Search among films with (0001) faces for a chosen work function

The target is a work function of 4.906 eV, with a tolerance of 0.040 eV. The candidates are 10 films with (0001) faces. The work function comes from PBE calculations in GPAW, one crystal at a time.

The mean nearest-neighbour distances of the candidates come from earlier calculations. They are as follows.

```
candidate,crystal structure,film,mean nearest-neighbour distance (Å)
Sc(0001),hcp,10.3 Å,3.15
Nb3Te4(0001),P6_3/m,5.5 Å,2.74
Pt2Si3(0001),P6_3/mmc,18.2 Å,2.46
In3Ag2(0001),–,"14 Å, Ag at the surface",3.02
CuAu2(0001),P-3m1,20.1 Å,2.69
Zr(0001),hcp,5.2 Å,2.96
Ru(0001),hcp,10.7 Å,2.61
ScHf3(0001),–,"10 Å, Hf at the surface",3.00
Sc2Hf3Ta3(0001),–,"10 Å, Ta at the surface",2.89
Cu(0001),hcp,19.1 Å,2.57
```

Within films with (0001) faces, the work function is mostly smaller where the mean nearest-neighbour distance is larger. Earlier results show this trend. It guides which candidate comes next. The first run is for CuAu2(0001). Its work function is 4.862 eV. Below the target. The search turns to Ru(0001), whose mean nearest-neighbour distance is 2.61 Å, a smaller value. Its result is 4.917 eV. That is close enough to 4.906 eV. This crystal is the one looked for.